PET-MAD-S 1.6 calculations in UPET are used to find the pressure at which the mean nearest-neighbour distance of Al2Cu (I4/mcm) equals 2.4507 Å to within 0.0030 Å. Runs are available at 0, 3, 6 and 9 GPa and at no other settings.

Starting at 0 GPa, we get a result of 2.5113 Å. The value obtained so far is too high. Since pressure usually brings the atoms closer together, the next run uses 6 GPa, which gives 2.4691 Å. Fitting a straight line through the last two runs, we expect the target near 8.6 GPa. The closest setting available is 9 GPa, and there the result is 2.4507 Å. This is within the tolerance, so the search is complete.